For WMoO6 (Pmm2), we search for the strain along [100] under uniaxial stress that gives a volume per atom of 14.258 Å³ within 0.020 Å³, calculating each setting with PET-OMat-S in UPET. Keep in mind that calculations are available only at -1.5, 0, +1.5 and +3 %, so the answer has to be one of these settings.

The calculation at +3 % comes out at 14.615 Å³. So far the result is too high. Recall that stretching a crystal usually gives it more volume. Following that, we try +1.5 % next and obtain 14.461 Å³. A linear estimate from the last two points puts the target near −0.5 %. We take the closest setting, 0 %, and obtain 14.324 Å³. We moved in the right direction but fell short, so the next run is at −1.5 %, further on. It gives 14.214 Å³. Between −1.5 % and 0 % there is no further setting to try, and neither of them is within the tolerance of the target, which lies between their results. The best we can report is −1.5 %, giving 14.214 Å³. If we draw a straight line between the two results, it crosses 14.258 Å³ near −0.9 %.

To close, the table shows all runs in the order in which they were made.

| strain (%) | volume per atom (Å³) |
|---|---|
| 3 | 14.615 |
| 1.5 | 14.461 |
| 0 | 14.324 |
| −1.5 | 14.214 |